## Selection of a crystal from crystals that contain aluminium for a set formation energy

The question addressed was which of 15 crystals that contain aluminium would have a formation energy of −2.438 eV/atom with a tolerance of 0.100 eV/atom. Calculations with PW91 in SIESTA were performed on one candidate at a time.

Values of the mean atomic mass, already known for every candidate, are given in the table below.

```
candidate,mean atomic mass (u)
AlGaIn2N4 (I-4),47.80
BaZrAl2O6 (P4/mmm),37.85
AlInO3 (Cm),37.96
AlGaAsN (P3m1),46.41
Al4Ni3Cu2Pt (P3m1),60.62
AlCoMo2 (F-43m),69.45
Li2Al3AgO6 (C2/m),24.89
Ta3Nb3AlPt (R3),130.45
AlNiCu (P3m1),49.74
AlMo3 (Immm),78.71
AlBiO3 (R-3c),56.79
TiAl2Ag (P4/mmm),52.43
CaZrAl2O6 (P4/mmm),28.13
Al2NiRh (P4/mmm),53.89
BaTiAl2O6 (P4/mmm),33.52
```

Among crystals that contain aluminium, a higher mean atomic mass had been found mostly to go with a higher formation energy in earlier results. The search made use of this trend.

AlGaAsN was calculated first, and its formation energy was found to be −0.341 eV/atom. As the value exceeded the target, the next candidate was Li2Al3AgO6, whose mean atomic mass was lower at 24.89 u. The result was −2.436 eV/atom. With this result the search was complete, as the crystal met the target.